## Finding the biaxial strain in the (0001) plane that gives Zn4HgSe2S3 (Cm) a target band gap

Target: a band gap of 0.269 eV ± 0.006 eV for Zn4HgSe2S3 (Cm). The setting varied is biaxial strain in the (0001) plane, and each run is a WC calculation in SIESTA. The available settings are limited to -1, 0, +1 and +2 %.

The search begins at 0 %, which yields 0.201 eV.
Being too low, the first result leaves the direction open. A second run at +1 % returns 0.239 eV.
A straight line through the last two runs reaches the target at about +1.8 %. The nearest available setting is +2 %, which gives 0.266 eV.
This meets the target within the tolerance, and the search finished after three runs.